It was to be found which of 12 crystals that contain aluminium reaches a minimum direct gap of 3.056 eV, within 0.100 eV. For this, the candidates were calculated one at a time with HSE06, using VASP.

From earlier calculations, the following values of formation energy are available for the candidates:

| candidate | structure | formation energy (eV/atom) |
|---|---|---|
| AlAgSe2 | P3m1 | -0.6776 |
| GaAlSb2 | I-42d | -0.2644 |
| ZnAl4As4Se | R3m | -0.6816 |
| ZnAlPS | R3m | -0.8424 |
| AlAgTe2 | I-42d | -0.4990 |
| AlBiO3 | Cm | -2.1410 |
| Sc3Al3WO12 | R3 | -3.1083 |
| MgAlNO | Pmc2_1 | -2.0755 |
| AlGaCu2Te4 | Pc | -0.4715 |
| Al2Ga4Sb3P3 | P3m1 | -0.2950 |
| NaAlCd2Te4 | I-42m | -0.6903 |
| AlCdAsSe | R3m | -0.6776 |

Among crystals that contain aluminium, earlier results indicate that the minimum direct gap is mostly smaller where the formation energy is higher. This served as a guide in the search.

The first calculation was done for Sc3Al3WO12 and gave a minimum direct gap of 5.070 eV.

The result exceeded the target, and MgAlNO, whose formation energy was -2.0755 eV/atom, was chosen for its higher formation energy. It gave 4.653 eV.

Too high a result was obtained, and the next candidate, ZnAlPS, was picked for its higher formation energy of -0.8424 eV/atom. Its result is 3.091 eV.

With this value the target of 3.056 eV is reached within the tolerance, and this crystal was taken as the answer after three runs.